Searching among films with (11-20) faces for a prescribed surface energy

Using PBE in VASP, we calculate the surface energy of 13 films with (11-20) faces in sequence until one reaches 1.28 J/m² within 0.10 J/m².

For each candidate, the mean nearest-neighbour distance is known from earlier calculations and is listed below.

| candidate | crystal structure | film | mean nearest-neighbour distance (Å) |
|---|---|---|---|
| Al2SbAs(11-20) | P3m1 | 6.3 Å | 2.5151 |
| Pt(11-20) | hcp | 4.1 Å | 2.6135 |
| ScGaN2(11-20) | P3m1 | 6.8 Å | 1.9452 |
| ScInN2(11-20) | R-3m | 8.2 Å | 2.1932 |
| CdHgSeS(11-20) | P3m1 | 8.6 Å | 2.5550 |
| Ta2Nb2CN3(11-20) | P3m1 | 4.5 Å | 2.1010 |
| MoN(11-20) | WC type | 8.6 Å | 2.1250 |
| NbVN2(11-20) | P3m1 | 6.2 Å | 1.8976 |
| AlIn4As3P2(11-20) | R3m | 8.5 Å | 2.5433 |
| MgCdTe2(11-20) | R3m | 9.3 Å | 2.7851 |
| NbMoN2(11-20) | P6_3/mmc | 4.4 Å | 2.0848 |
| Al3As2P(11-20) | P3m1 | 6.0 Å | 2.4094 |
| CuCl(11-20) | wurtzite | 7.6 Å | 2.2670 |

Among films with (11-20) faces, previous calculations indicate that those with a larger mean nearest-neighbour distance tend to have a lower surface energy. The search uses this trend.

We start with MgCdTe2(11-20), which gives 0.25 J/m². Too low: the next candidate needs a smaller mean nearest-neighbour distance. Al2SbAs(11-20), at 2.5151 Å, yields 0.53 J/m². The result falls short of the target. We turn to CuCl(11-20), whose mean nearest-neighbour distance is smaller at 2.2670 Å, and obtain 0.00 J/m². Against expectation, the value for CuCl(11-20) moved away from the target, showing that mean nearest-neighbour distance is not all that counts. Since the value lies below the target, we choose ScGaN2(11-20), a crystal with a smaller mean nearest-neighbour distance (1.9452 Å). It returns 1.29 J/m². The search concludes with this crystal, which matches the target.